One candidate at a time, PBEsol calculations in the unnamed plane-wave code give the bulk modulus of 9 crystals that contain strontium, with the aim of reaching 193.0 GPa within 6.0 GPa. The following table lists the formation energy of each candidate, taken from earlier calculations.

```
candidate	structure	formation energy (eV/atom)
Sr2HfPbO6	Fm-3m	-2.53
SrBi2O6	P-31m	-1.43
BaSrCa2Sb2O	Imm2	-1.64
K5Sr2Sb3	I4/mmm	-0.61
SrCaTi2O6	P4/mmm	-3.22
SrCaSn2O6	P4/mmm	-2.21
SrAgGe3	I4mm	-0.34
SrHfC4	C2/m	0.03
SrNb2PbO6	Fm-3m	-2.49
```

Since earlier results for crystals that contain strontium show that those with a higher formation energy mostly have a lower bulk modulus, the formation energy of each candidate offered a guide to where its bulk modulus would lie.

1. For the first candidate, K5Sr2Sb3, the calculated bulk modulus is 17.3 GPa.
2. The result lies below the target. The next candidate therefore has a lower formation energy: SrCaTi2O6, at -3.22 eV/atom, which gives 187.9 GPa.

This crystal is the one that was looked for, and the search ends after two runs.